At which biaxial strain in the (001) plane does the band gap of ZrPtGe (half-Heusler) come to 1.393 eV, within 0.009 eV? I answered this with calculations using HSE06 in VASP. The structures used here are those obtained from an earlier relaxation with r2SCAN. Only -4.5, -3, -1.5 and 0 % can be used as settings.

Starting at 0 %, I obtain 1.581 eV. First run: an extreme setting, and the value is too high. There is nothing further out in that direction, so the search moves the other way. −3 % gives 1.469 eV. A straight line through the last two runs reaches the target at about −5.0 %. The nearest available setting is −4.5 %, which gives 1.393 eV. That is close enough to the target of 1.393 eV, and no further runs were needed.

The following table gives the complete sequence of runs described above.

<table>
<tr><th>strain (%)</th><th>band gap (eV)</th></tr>
<tr><td>0</td><td>1.581</td></tr>
<tr><td>−3</td><td>1.469</td></tr>
<tr><td>−4.5</td><td>1.393</td></tr>
</table>